The goal is a lattice parameter a of 7.12 Å for InSiTe3 (single layer), with a tolerance of 0.04 Å, and the setting we vary is the share of Te replaced by S. Each run is an r2SCAN calculation in VASP 6.6.1. We can only run the calculation at a fixed set of settings, namely 0, 16.7, 66.7, 83.3 and 100 %.

Starting at 83.3 %, the result is 6.39 Å. The result is too low. To find out which direction helps, we make a second run at 66.7 %, which comes out at 6.51 Å. Right direction, not far enough. So we continue to 16.7 % and get 6.96 Å. That went the right way without reaching the target. Going further, to 0 %, gives 7.11 Å. Since this is within the tolerance of the target value, there is no need for another run.